We look for the share of Sb replaced by P at which AlGaSbAs (P3m1) has a volume per atom of 22.8 Å³ (to within 0.2 Å³), using MACE-MPA-0+D3(BJ) in MACE. Runs can be performed at 0, 33.3, 66.7 and 100 %, but not at any intermediate setting.

We start at 33.3 %, which gives 24.1 Å³.
Too high so far. To see which way to move, we add a run at 66.7 %, giving 22.8 Å³.
That result meets the target of 22.8 Å³ within the tolerance, and we stop after two runs.